## Screening films with (001) faces for a target ionisation energy

Question: which of 9 films with (001) faces has an ionisation energy of 7.05 eV, within 0.10 eV? The ionisation energy is calculated for one candidate at a time with HSE06@PBE in GPAW. The crystal structures had been relaxed with PBEsol before these calculations. The table below lists the band gap of each candidate, taken from earlier calculations.

<table>
<tr><th>candidate</th><th>crystal structure</th><th>film</th><th>band gap (eV)</th></tr>
<tr><td>CaSe(001)</td><td>rock salt</td><td>8.8 Å</td><td>3.3</td></tr>
<tr><td>Si(001)</td><td>diamond</td><td>5.4 Å, H-capped</td><td>2.7</td></tr>
<tr><td>SnS2(001)</td><td>Fd-3m</td><td>10.4 Å</td><td>1.8</td></tr>
<tr><td>SiGeO4(001)</td><td>C2</td><td>6.3 Å</td><td>4.7</td></tr>
<tr><td>SnO2(001)</td><td>rutile</td><td>6.4 Å</td><td>2.4</td></tr>
<tr><td>Si2GeN4(001)</td><td>P2_1/m</td><td>13.6 Å</td><td>4.5</td></tr>
<tr><td>RbF(001)</td><td>rock salt</td><td>8.4 Å</td><td>6.8</td></tr>
<tr><td>CaMoO4(001)</td><td>–</td><td>8 Å, O at the surface</td><td>5.2</td></tr>
<tr><td>RbAuTe(001)</td><td>Pmma</td><td>14.4 Å</td><td>1.5</td></tr>
</table>

Earlier results for films with (001) faces show that those with a larger band gap mostly have a higher ionisation energy. This guides the choice of candidates. A first calculation for CaSe(001) returns 5.33 eV. Too low. Moving to a larger band gap, the next candidate is CaMoO4(001) (5.2 eV), which gives 8.62 eV. Linear estimate from the last two results: a band gap of about 4.3 eV. The closest candidate left is Si2GeN4(001), at 4.5 eV, which yields 8.04 eV. After three runs, the search ends without a candidate. The guiding rule and the data collected place the required band gap between 3.3 eV and 4.5 eV, and no remaining untried candidate lies there. Closest result: Si2GeN4(001), with 8.04 eV.